Which of 15 crystals that contain boron has a band gap of 1.080 eV, within 0.100 eV? To find out, I calculated the band gap of the candidates one at a time with HSE06@PBE in GPAW 26.7.0. The crystal structures had been relaxed beforehand with PBE+D3(BJ). Below is the mean atomic mass of every candidate, which did not need to be calculated:

```
candidate    structure  mean atomic mass (u)
AlBN2               R3                  16.5
B2PN             P-6m2                  16.7
AlB3P4            Pmm2                  22.9
AlB7As8          P-6m2                  43.9
AlB3As4           Pmm2                  44.9
InB5Sb3N3           C2                  48.0
Al2GaB3P3N3      P-62m                  24.3
AlB3P4            Imm2                  22.9
AlB2N3            Amm2                  15.1
CaB2I8           P-3m1                  97.9
AlB5P2N4          Amm2                  16.6
AlB7N8            Pmm2                  13.4
AlB3N4           P-6m2                  14.4
B4AsN3           P-6m2                  20.0
AlBAsN           P-6m2                  31.7
```

To choose the next candidate, I relied on earlier results for crystals that contain boron: those with a higher mean atomic mass mostly show a smaller band gap.

The first candidate was AlBN2, for which the band gap came out as 3.399 eV. The result being too high, the next candidate was InB5Sb3N3, which has a higher mean atomic mass (48.0 u). It gave 0.845 eV. On a straight line through the two latest results, the target corresponds to a mean atomic mass of about 45.1 u. Among the remaining crystals, AlB3As4 is closest at 44.9 u. It gave 0.648 eV. The value for AlB3As4 departed from the target rather than approaching it. The mean atomic mass therefore cannot be all that matters, but the search continued. To bring the value up, the next crystal needed a lower mean atomic mass. I took AlB7As8, with 43.9 u, and the result was 0.915 eV. That is too low, so I took a crystal with a lower mean atomic mass next: AlBAsN, with a mean atomic mass of 31.7 u. It gave 1.032 eV. This crystal is therefore the one sought, found after five runs.